**Matching the density of states near the Fermi level to a target across crystals of space group P4/mmm**

Which of 14 crystals of space group P4/mmm has a density of states near the Fermi level of 0.336 states/eV per atom, within 0.040 states/eV per atom? The density of states near the Fermi level is calculated with PBE in GPAW 26.7.0, one candidate at a time. The calculations use structures relaxed previously with PBEsol.

The mean atomic mass of each candidate, known beforehand, is listed below.

```json
[
  {"candidate": "ZrVSiC", "mean atomic mass (u)": 45.6},
  {"candidate": "Ga2PtRh", "mean atomic mass (u)": 109.4},
  {"candidate": "TaP4", "mean atomic mass (u)": 61.0},
  {"candidate": "FeSi2", "mean atomic mass (u)": 37.3},
  {"candidate": "Al2PN", "mean atomic mass (u)": 24.7},
  {"candidate": "Sc2ZnAl", "mean atomic mass (u)": 45.6},
  {"candidate": "Fe5CoNiPt", "mean atomic mass (u)": 74.0},
  {"candidate": "AlCuPt6", "mean atomic mass (u)": 157.6},
  {"candidate": "NiMo", "mean atomic mass (u)": 77.3},
  {"candidate": "MnFe5Co2Ni2", "mean atomic mass (u)": 56.9},
  {"candidate": "Ba2FeMoO6", "mean atomic mass (u)": 52.2},
  {"candidate": "Hf5Co4Ni", "mean atomic mass (u)": 118.7},
  {"candidate": "ZnAl2SiO6", "mean atomic mass (u)": 24.3},
  {"candidate": "TiGa", "mean atomic mass (u)": 58.8}
]
```

Guide for the choice: in earlier results for crystals of space group P4/mmm, the density of states near the Fermi level was mostly higher where the mean atomic mass was higher. The calculation for Ga2PtRh, the first candidate, yields 0.438 states/eV per atom. The result is above the target. We move to a lower mean atomic mass and take NiMo (77.3 u), which gives 1.056 states/eV per atom. Against the rule of thumb, the value for NiMo is further from the target. The mean atomic mass is clearly not the whole story. Since that is too high, ZnAl2SiO6, with a lower mean atomic mass of 24.3 u, is next. Result: 0.142 states/eV per atom. A straight line through the last two results gives a target mean atomic mass of about 35.5 u. FeSi2, at 37.3 u, is the closest one left and yields 0.360 states/eV per atom. The crystal fits the target 0.336 states/eV per atom. The search is finished.